Which of the crystals of space group Amm2 meets a band gap target

One candidate at a time, the band gap is calculated with HSE06 in VASP 6.6.1 until one of 10 crystals of space group Amm2 gives 3.9 eV within 0.2 eV. The structures used here were first relaxed with PBEsol.

The mean atomic mass is already known for each candidate:

```
candidate     mean atomic mass (u)
Tl2ICl                       142.8
BaSrZr2O6                     50.3
CuAg2SbSe4                    89.6
HfTiPb2O6                     73.7
CaZrTiPbO6                    48.2
HfTiPb2S6                     83.3
Al2Ga2SbAs3                   67.5
SrCaZr2O6                     40.6
HfGe3O8                       43.7
AlGaIn2Sb3As                  95.8
```

Earlier results for crystals of space group Amm2 show that a higher mean atomic mass mostly goes with a smaller band gap. This guides the choice of the next candidate.

First run on HfTiPb2S6: 1.3 eV.

A lower mean atomic mass should raise the result. Candidate SrCaZr2O6 (40.6 u) gives 5.2 eV.

From a linear estimate the target lies at a mean atomic mass of about 54.8 u. BaSrZr2O6, with 50.3 u, comes nearest of those left and gives 4.8 eV.

A linear estimate through the last two points gives a mean atomic mass of about 72.1 u. Candidate HfTiPb2O6 (73.7 u) is nearest and gives 3.8 eV.

This crystal meets the target within tolerance, found after four runs. End of search.